The question is at which biaxial strain in the (0001) plane the maximum zone-centre phonon frequency without LO shift of SnPbP2 (R3m) comes to 365 cm⁻¹, within 1 cm⁻¹. It was answered by calculations with PET-MAD-S 1.6+D3(BJ) using UPET 0.3.1. Only the values 0, +1.5, +3 and +4.5 % can be sampled in the calculations.

The search was begun at 0 %, where 372 cm⁻¹ was obtained. Since the first run, at the outermost setting, gave too high a value, only one direction was left open. Accordingly, +1.5 % was examined next, and 369 cm⁻¹ was obtained. By a linear estimate, the target is reached at about +3.5 %. The run at the nearest setting, +3 %, yielded 365 cm⁻¹. The value agrees with the target of 365 cm⁻¹ within the tolerance, and the search was therefore stopped after three runs.